### Which biaxial strain in the (001) plane gives ScRu (CsCl type) the wanted Fermi velocity?

The aim is a Fermi velocity of 5.950 ×10⁵ m/s for ScRu (CsCl type), within 0.006 ×10⁵ m/s, by changing the biaxial strain in the (001) plane. Each setting was calculated with r2SCAN, using the unnamed code. Since the calculations can only be done at -1, -0.5, 0, +0.5 and +1 %, the question really comes down to which of these settings gets closest.

A first run at 0 % gives 5.906 ×10⁵ m/s.
That lies below the target, and from one run there is no way to know the right direction. So I checked +1 %, and it gives 5.770 ×10⁵ m/s.
From the last two runs, a linear estimate gives about −0.32 %. Taking the nearest available setting, −0.5 %, the result is 5.936 ×10⁵ m/s.
The direction was right and the step too small, so the next run goes further, to −1 %, with the result 5.952 ×10⁵ m/s.
That is within the tolerance, so the search stops here.